### Finding the shear strain between [110] and [001] that gives InP (zinc blende) a chosen band gap

Problem: find the shear strain between [110] and [001] for which the calculated band gap of InP (zinc blende) lies within 0.007 eV of 0.560 eV. Method: PBEsol, in Quantum ESPRESSO. Only the following settings are available for runs: 0, +1.2, +2.4 and +3.6 %.

We begin at +1.2 % and obtain 0.516 eV. The value is below the target. With only one run we do not yet know the direction, so we try +2.4 % and obtain 0.472 eV.

If the value changes linearly, the target lies at about 0.0 %. So we take 0 %, the nearest setting, and find 0.558 eV. That is within the tolerance, and the search is complete.